From a set of 11 crystals of space group I-42m, a crystal with a volume per atom of 24.45 Å³ (tolerance 0.60 Å³) is sought. The calculations are carried out with r2SCAN-L in VASP, for one candidate at a time. The values of the mean atomic mass, known beforehand for all candidates, are given in the table below.

| candidate | mean atomic mass (u) |
|---|---|
| CdAg2GeTe4 | 113.90 |
| Ga2CdSnAs4 | 83.78 |
| CdCu2GeTe4 | 102.82 |
| SrLaNb2O6 | 50.83 |
| SrLaTi2O6 | 41.83 |
| AlCd2AgS4 | 60.99 |
| Ga2CdSiAs4 | 72.45 |
| Ga2CdGeAs4 | 78.02 |
| Mg2InCuS4 | 44.40 |
| Mg2AlCuS4 | 33.42 |
| Ga2CdPbAs4 | 94.84 |

For crystals of space group I-42m, previous results show a tendency for the volume per atom to be larger where the mean atomic mass is higher. This is used to guide the search.

1. The initial calculation, for Ga2CdSiAs4, returns 23.62 Å³.
2. This lies below the target. With its higher mean atomic mass of 78.02 u, Ga2CdGeAs4 is calculated next and gives 24.30 Å³.

The deviation from the target is within the tolerance, which identifies this crystal as the one sought.